**Crystals that contain arsenic selected by their band gap**

One by one, 13 crystals that contain arsenic are calculated with PBEsol in VASP 6.6.1, with the goal of finding a band gap of 0.844 eV within 0.040 eV.

The known mean atomic mass of each candidate is shown below.

| candidate | structure | mean atomic mass (u) |
|---|---|---|
| Al4In8SbAsP10 | Cm | 63.9 |
| Al3GaSb2As2 | Cmm2 | 68.0 |
| Al7InSb7As | Cm | 76.9 |
| Al4GaIn3As2P6 | Pm | 53.6 |
| Li7VAs4 | C2/c | 33.3 |
| Ga4InAs5 | R3m | 76.8 |
| AlIn3Sb2As2 | Pm | 95.6 |
| YCo2Au2As2 | Pm | 107.2 |
| SrAgAs | P4_2/mmc | 90.1 |
| Al7As3P4 | R3m | 38.4 |
| MgHgAsBr | P3m1 | 94.9 |
| V2Ga3As3 | R32 | 67.0 |
| CdSiAsP | Cc | 61.6 |

For crystals that contain arsenic, earlier results indicate that the band gap is mostly smaller where the mean atomic mass is higher. This relation helps in choosing which candidate to try. The first candidate is Al4In8SbAsP10, and its band gap comes out as 0.656 eV. That falls short of the target, which points to a lower mean atomic mass. The next candidate is Al4GaIn3As2P6 (53.6 u), and it yields 0.846 eV. Since this result falls within the tolerance, this is the crystal that was sought, found after two runs.